Adjusting biaxial strain in the (010) plane to reach a chosen volume per atom in Si7Ge3 (R3m)

Here the biaxial strain in the (010) plane is varied until the calculated volume per atom of Si7Ge3 (R3m) lies within 0.05 Å³ of 20.28 Å³. All runs use PET-OMAD-S in UPET 0.3.1. No runs can be made between the listed settings, which are -1.6, -0.8, 0, +0.8 and +1.6 %.

The search begins at +1.6 %, where the calculation gives 21.23 Å³. It is known that stretching a crystal usually gives it more volume. With the value so far too high, the workflow continues on the side this indicates and calculates 0 %, which yields 20.74 Å³. Drawing a straight line through the two most recent results puts the target near −1.50 %, so the next run uses the closest available setting, −1.6 %, and obtains 20.31 Å³. With this, the target of 20.28 Å³ is met within the tolerance, and no further runs are needed.